Here the biaxial strain in the (0001) plane serves as the setting to be tuned. The goal is a density of 7.74 g/cm³ for TaSiC2 (P6_3mc), within 0.01 g/cm³, as calculated with PET-MAD-S 1.6 in UPET 0.3.1. The available runs cover the settings 0, +0.75, +1.5 and +2.25 %. No other setting can be run.

At 0 %, the result is 7.91 g/cm³. The value obtained so far was too high. It is known that stretching a crystal usually lowers its density. The next run therefore used +0.75 %, on the side this points to. It gave 7.82 g/cm³. A linear estimate puts the target at roughly +1.42 %. The nearest setting, +1.5 %, gives 7.74 g/cm³. This value is within the tolerance. The search ends after three runs.